# The pressure required for a target mean nearest-neighbour distance in ZnCd3S4 (P-43m)

A series of PET-MAD-S 1.6 calculations with UPET was used to identify the pressure at which the mean nearest-neighbour distance of ZnCd3S4 (P-43m) comes to 2.3725 Å, within 0.0030 Å. Calculations are available only at the following settings: 0, 1.5, 3, 4.5 and 6 GPa.

The first run, at 0 GPa, gives 2.4220 Å.

Because pressure usually brings the atoms closer together, a value that is too high indicates on which side the target lies. The next run was therefore made at 3 GPa and yielded 2.3864 Å.

A straight line through the last two runs reaches the target at about 4.2 GPa. The nearest available setting, 4.5 GPa, gives 2.3710 Å.

This lies within the tolerance of the target value, and the search therefore stops here.